Target uniaxial stress of HfMoN2 (P-6m2): determination of the required strain along [1-100] under uniaxial stress

For HfMoN2 (P-6m2), the strain along [1-100] under uniaxial stress giving a uniaxial stress of 2.1 GPa within 0.2 GPa is located with PBEsol calculations in VASP. Only -1.6, -0.8, +0.8 and +1.6 % are supported as settings for new runs.

The calculation at +0.8 % yields 1.2 GPa. It is known that more stretching needs more tensile stress. With the current value too low, +1.6 % was therefore chosen next, and 2.2 GPa was obtained. With this, 2.1 GPa is matched within the tolerance after two runs, and the search is closed.